For NbCoSb (half-Heusler), which biaxial strain in the (001) plane brings the mean nearest-neighbour distance to 2.5631 Å, within 0.0010 Å? Each trial is a PET-OMAD-S calculation in UPET. The available settings are 0, +0.8, +1.6 and +2.4 %. There are no runs at any other setting.

Starting point: 0 %, which gives 2.5559 Å. We know that stretching a crystal usually moves its atoms apart. With the current value too low, that points to +1.6 %, and the run there gives 2.5723 Å.

On a straight line through the last two results, the target sits at about +0.70 %. At +0.8 %, the nearest setting, we get 2.5638 Å. This lies within the tolerance of the target, and the search is done.

Written out in one place, the runs above in the order they were made:

| strain (%) | mean nearest-neighbour distance (Å) |
|---|---|
| 0 | 2.5559 |
| 1.6 | 2.5723 |
| 0.8 | 2.5638 |